We have 10 crystals that contain aluminium and want one with an effective hole mass of 0.60 mₑ, allowing 0.03 mₑ. Calculations with LDA in VASP are made for one candidate at a time. We did not relax the structures with the same method: that step had already been done with PBE+D3(BJ). For each candidate, the table lists the minimum direct gap from earlier calculations.

\begin{tabular}{lrr}
\hline
candidate & structure & minimum direct gap (eV) \\
\hline
Al3Ga5Se6S2 & P3m1 & 0.88 \\
Al2SeS & Cm & 1.53 \\
AlAgCl4 & C2/m & 2.89 \\
AlGaTe2 & P3m1 & 0.82 \\
Al4TeSeS2 & P3m1 & 0.93 \\
ZnAl2P2I2 & Fmm2 & 1.25 \\
Al2SeS & P-6m2 & 2.22 \\
Al8Te3Se3S2 & P3m1 & 1.07 \\
AlS & P6\_3mc & 2.32 \\
AlB5N6 & R32 & 3.67 \\
\hline
\end{tabular}

We let earlier results for crystals that contain aluminium guide the choice. In those, a larger minimum direct gap mostly came with a larger effective hole mass.

First we calculate Al3Ga5Se6S2 and find 0.31 mₑ. Too low, then, and so the next candidate should have a larger minimum direct gap. We take ZnAl2P2I2 (1.25 eV) and find 0.62 mₑ. This is the crystal we were looking for, and the search ends here after two runs.